The aim is to find, among 14 crystals that contain bismuth, a crystal with a minimum direct gap of 1.0 eV, accepted within 0.1 eV. Each candidate is calculated separately with G0W0@PBEsol, using VASP 6.6.1. Before these calculations, the structures had been relaxed with a different method, PBEsol. The following table gives the mean atomic mass of every candidate, which is known in advance.

```
candidate              mean atomic mass (u)
Li2YBiS4 (C2/m)                          55
Ca2BiCl (P3m1)                           81
Ba2YBiO6 (Fm-3m)                         67
TlBiS2 (R-3m)                           119
CaMg2Bi2 (P-3m1)                        101
GaInBi2O6 (P-6m2)                        70
RbBiS2 (R-3m)                            90
Li3Bi (Fm-3m)                            57
KBiS2 (R-3m)                             78
KHf2BiO6 (Amm2)                          70
Li2LaBiS4 (C2/m)                         61
K2TaBiO6 (Fm-3m)                         56
ZrCoBi (half-Heusler)                   120
ScBiO3 (R3c)                             60
```

Previous results for crystals that contain bismuth point to a common trend, in which candidates with a higher mean atomic mass mostly have a smaller minimum direct gap. This trend is used to pick the next candidate. The search begins with Li3Bi, which gives 1.7 eV. To bring the value down, the next candidate should have a higher mean atomic mass. The choice is GaInBi2O6, at 70 u, which gives 2.8 eV. The value for GaInBi2O6 went in the wrong direction, despite what the mean atomic mass suggested. The mean atomic mass alone does not fix the result, so the search carries on. Since the value is too high, a candidate with a higher mean atomic mass is chosen next. This is CaMg2Bi2, whose mean atomic mass is 101 u, and its result is 1.0 eV. The target of 1.0 eV is met by CaMg2Bi2, with a calculated value of 1.0 eV.